The task in this entry is to find the strain along [100] under uniaxial stress at which the transverse strain of Ni2WMo2 (C2/m) comes to -0.3 %, with a tolerance of 0.1 %. I use PET-OMat-S in UPET. I can only run calculations at the following settings: -2, -1, +1 and +2 %.

At -1 % the result is 0.3 %. With the value too high at this point, I use the fact that a crystal that is stretched in one direction usually shrinks across it. Accordingly I run +2 % next, which gives -0.6 %. From the last two runs, a straight line points to about +1.0 %. At +1 %, the nearest available setting, the result is -0.3 %. The result falls inside the tolerance, and I stop the search at this point.